### Screening films with (11-20) faces by ionisation energy

Calculations with HSE03 in VASP 6.6.1 are used to find which of 12 films with (11-20) faces reaches an ionisation energy of 5.14 eV, within 0.07 eV. We go through the candidates one by one. A different method, PBEsol, was used to relax the structures first. We start from values found in earlier calculations. The following table gives the band gap for each candidate.

| candidate | crystal structure | film | band gap (eV) |
|---|---|---|---|
| Be3CdSeS3(11-20) | R3m | 5.4 Å | 2.50 |
| GaIn2AsP2(11-20) | P3m1 | 8.2 Å | 1.67 |
| Mg2SeS(11-20) | R-3m | 9.4 Å | 1.76 |
| GeSnTeSe(11-20) | R3m | 6.3 Å | 0.55 |
| MgZnO2(11-20) | P3m1 | 8.2 Å | 3.36 |
| BeSiP2(11-20) | – | 11 Å, P at the surface | 0.61 |
| Si3Ge2Sn(11-20) | P3m1 | 8.1 Å, H-capped | 1.62 |
| Al4GaP5(11-20) | R3m | 7.7 Å | 1.85 |
| AlIn2Sb2As(11-20) | P3m1 | 6.6 Å | 0.59 |
| ZnHgSe2(11-20) | P3m1 | 8.3 Å | 1.93 |
| CdO(11-20) | wurtzite | 7.3 Å | 1.68 |
| CdZnS2(11-20) | P3m1 | 5.9 Å | 3.19 |

A trend from earlier results guides the choice. Among films with (11-20) faces, those whose band gap is larger mostly have an ionisation energy that is higher. The first candidate is BeSiP2(11-20), which gives 5.58 eV. We are above the target, so the next crystal should have a smaller band gap. GeSnTeSe(11-20) fits, with 0.55 eV, and gives 4.65 eV. The result falls short of the target. So we look for a larger band gap and take AlIn2Sb2As(11-20), with 0.59 eV. Its result is 5.13 eV. We are now within the tolerance, so this is the crystal the search was meant to find.